### Controlling the mean nearest-neighbour distance of Al6CoNiRu4 (Cmmm) through the biaxial strain in the (001) plane

The question is at which biaxial strain in the (001) plane the mean nearest-neighbour distance of Al6CoNiRu4 (Cmmm) reaches 2.5428 Å, within 0.0020 Å. Calculations with MACE-MPA-0 in MACE provide the answer. Only the settings -1, 0, +1 and +2 % can be examined, as the runs are restricted to these values.

The value obtained at +2 %, the starting point, is 2.5642 Å. Because stretching a crystal usually moves its atoms apart, a result that is too high points to the side of the range where +1 % lies, and the run at that setting gave 2.5526 Å. The straight line connecting the two latest results crosses the target at about +0.2 %, and the nearest available choice, 0 %, gives 2.5418 Å. This is close enough to the target of 2.5428 Å, and the search ended after three runs.